Goal: find the biaxial strain in the (010) plane that brings the minimum direct gap of TiWO5 (Pmn2_1) to 1.38 eV within 0.02 eV, using PBEsol calculations in Quantum ESPRESSO 7.5. My runs are limited to -1, -0.5, 0, +0.5 and +1 %.

At 0 % the result is 1.47 eV.
This is above the target, but one run alone does not show the trend. The second run, at -0.5 %, gives 1.55 eV.
A straight line through the last two runs reaches the target at about +0.56 %. The nearest available setting is +0.5 %, which gives 1.39 eV.
The result is within tolerance of the target, so no further runs are needed. Total: three runs.